### Screening of crystals of three elements for a target band gap

Calculations with LDA in CP2K 2026.2 are used to find, among 14 crystals of three elements, one with a band gap of 3.99 eV within 0.20 eV. Each calculation treats a single candidate.

From earlier calculations, the formation energy of the candidates is as follows.

```
candidate  structure  formation energy (eV/atom)
Al2CuAg         P4mm                       −0.05
GeSnAs2          R3m                        0.14
Zr3SnO8        I-42m                       −3.31
La2I3F3         Amm2                       −2.96
SiPbP2           R3m                        0.05
Ge3SO6          Cmcm                       −1.35
CdSnS2        P4/mmm                       −0.53
Ga2TeS2       I4_1md                       −0.65
Mg2ZnCl6        C2/m                       −1.78
Mg3TeSe2        P3m1                       −1.03
ZrSi2O6         C222                       −3.11
Si5Ge2C3          Cm                        0.15
Cd2TeSe         R-3m                       −0.34
MgGeO3           R-3                       −2.40
```

The selection relies on a trend found earlier for crystals of three elements: a higher formation energy mostly accompanies a smaller band gap. The search begins with Mg3TeSe2. Its band gap is 1.37 eV. Being below the target, the result points to a crystal with a lower formation energy. For La2I3F3, with −2.96 eV/atom, the calculation gives 2.41 eV. The value lies below the target. Choosing a lower formation energy, the next candidate is Zr3SnO8 at −3.31 eV/atom, giving 4.05 eV. The crystal thus meets the target of 3.99 eV, and no further candidate is examined.